Using rev-vdW-DF2 in Quantum ESPRESSO 7.5, I searched for the share of Te replaced by Se that brings the lattice parameter c of WTe2 (P6_3/mmc) to 13.10 Å, within 0.05 Å. The available settings are 0, 25, 50, 75 and 100 %. No runs are possible between or beyond these values.

I started at 50 %, which gave 13.58 Å.

The value is too high, and one run alone does not show the direction. A second run at 100 % gave 13.11 Å.

Since this lies within the tolerance, no further runs were needed. The search took two runs in total.